For TaVSe5 (I4mm) I look for the pressure that brings the volume per atom to 21.85 Å³, give or take 0.70 Å³, using PBEsol in the unnamed plane-wave code. Runs are possible at 0, 2, 4 and 8 GPa only, so I have to work with those points.

I start at 0 GPa, which gives 36.11 Å³.

The last result is too high, and pressure lowers the volume per atom. I therefore chose 2 GPa as the next setting. Result: 34.54 Å³.

Right direction, too small a step. Next run at 4 GPa: 32.69 Å³.

Still short of the target in the same direction, so next is 8 GPa. Result: 21.99 Å³.

Close enough to 21.85 Å³. I stop the search after four runs.